Finding the pressure that gives W3MoTe6S2 (Pm) a target lattice parameter a

Using PBE+D3(BJ) in VASP, I searched for the pressure that gives W3MoTe6S2 (Pm) a lattice parameter a of 6.222 Å, within 0.003 Å. I can give results for 0, 1, 2 and 4 GPa only, since these are the settings at which runs are possible.

My first run is at 0 GPa and yields 6.249 Å.
The last result was too high. Since pressure usually shortens the lattice parameters, the target lies toward 1 GPa, and that run gave 6.236 Å.
From a straight line through the last two points, the target should lie at about 2.1 GPa. The closest setting I can use is 2 GPa, and it gives 6.221 Å.
This falls within the tolerance, so I ended the search.